# A wanted density for InP (rock salt): finding the right share of In replaced by Ga

The task is to find the share of In replaced by Ga at which InP (rock salt) has a density of 5.415 g/cm³, within 0.040 g/cm³. For this, calculations are made with PET-MAD-S 1.6 in UPET. Runs are restricted to a fixed set of settings, namely 0, 25, 50, 75 and 100 %.

At 100 %, the first run gives 5.009 g/cm³.
A value that is too low was found at the first setting, which lies at the edge of the available range. All remaining candidates are on one side of it. 50 % is therefore chosen, and the result is 5.418 g/cm³.
This is within the tolerance, so the search is complete.